This search determines the thickness of a film with (110) faces that brings the mean nearest-neighbour distance of CdO (zinc blende) to 2.149 Å, within 0.003 Å. Calculations use PBE+D3 and are performed in SIESTA 5.4.2. Runs are available only at the following settings: 3.6, 5.4, 7.2 and 9 Å.

The initial calculation at 7.2 Å yields 2.165 Å. Result too high. To establish the direction, the next run is at 9 Å: 2.178 Å. The value moved away from the target, so the setting is changed to the other side, 5.4 Å. Result: 2.148 Å. This meets the target within the tolerance, which concludes the search.